I wanted to know at which strain along [001] under uniaxial stress the Fermi velocity of WMo2 (Fmmm) would come to 7.840 ×10⁵ m/s, within 0.004 ×10⁵ m/s. This was worked out with LDA calculations in PySCF. The crystal structures used here had been relaxed beforehand with PBEsol. We were able to run the calculations at -2, -1, 0, +1 and +2 % and at no other settings.

A first run was made at 0 %. It gave 7.869 ×10⁵ m/s. The value was above the target. Since one run could not show the direction, a second run was made at -2 %, which gave 7.803 ×10⁵ m/s. A straight line through the last two runs reached the target at about -0.9 %. The nearest available setting was -1 %, which gave 7.841 ×10⁵ m/s. Since this lay within the tolerance, no further runs were needed, and three runs had been made in total.